We searched 9 crystals of space group P6_3 for one with a formation energy of −1.885 eV/atom (within 0.070 eV/atom). Candidates were calculated one after another with PBE in Quantum ESPRESSO 7.5.

The table below gives the known mean atomic mass of each candidate.

```json
[
  {"candidate": "InI3O9", "mean atomic mass (u)": 49.19},
  {"candidate": "LiIO3", "mean atomic mass (u)": 36.37},
  {"candidate": "RbScSiO4", "mean atomic mass (u)": 31.79},
  {"candidate": "RbInSiO4", "mean atomic mass (u)": 41.77},
  {"candidate": "CsLiSO4", "mean atomic mass (u)": 33.70},
  {"candidate": "RbAlSiO4", "mean atomic mass (u)": 29.22},
  {"candidate": "NaAlSiO4", "mean atomic mass (u)": 20.29},
  {"candidate": "KAlSiO4", "mean atomic mass (u)": 22.59},
  {"candidate": "RbLiSO4", "mean atomic mass (u)": 26.92}
]
```

For crystals of space group P6_3, earlier results indicated that the formation energy is mostly higher where the mean atomic mass is higher. The choice was guided by this.

First calculated was KAlSiO4, with a formation energy of −2.776 eV/atom. Too low. The next candidate, RbScSiO4, had a higher mean atomic mass of 31.79 u and came out at −2.867 eV/atom. For RbScSiO4, the value moved away from the target, which showed that the mean atomic mass was not the only factor. We carried on with the search. Since the result was too low, we chose LiIO3, with a higher mean atomic mass (36.37 u). Its result was −0.970 eV/atom. Joining the last two results by a straight line gave a mean atomic mass of about 34.16 u. We took CsLiSO4, the nearest remaining candidate at 33.70 u, and got −1.898 eV/atom. So this was the crystal in question, found after four runs.